The task is to find the biaxial strain in the (001) plane that puts the volume per atom of LaTa2AlSe8 (C2) at 28.45 Å³, with a tolerance of 0.08 Å³. We calculate with PBE, using VASP 6.6.1. The available settings are 0, +1.5, +3 and +4.5 %. There are no runs at any other setting.

Starting point: 0 %, which gives 26.77 Å³. We know that stretching a crystal usually gives it more volume. With the current value too low, that points to +3 %, and the run there gives 27.88 Å³.

On a straight line through the last two results, the target sits at about +4.5 %. At +4.5 %, the nearest setting, we get 28.42 Å³. That is within the tolerance, so the search stops here.